### Finding the strain along [010] under uniaxial stress that gives a target uniaxial stress for RbAgAu6S4 (Cm)

Target: uniaxial stress of RbAgAu6S4 (Cm) equal to 1.42 GPa within 0.30 GPa, varying strain along [010] under uniaxial stress. Method PBE, code GPAW. The setting can only take the values -2, -1, +1 and +2 %.

First run, at −2 %: −3.05 GPa. The value so far is too low. Since more stretching needs more tensile stress, the next setting to try is +1 %, which gives 1.41 GPa. The target was 1.42 GPa, and this result is within the tolerance, which ends the search.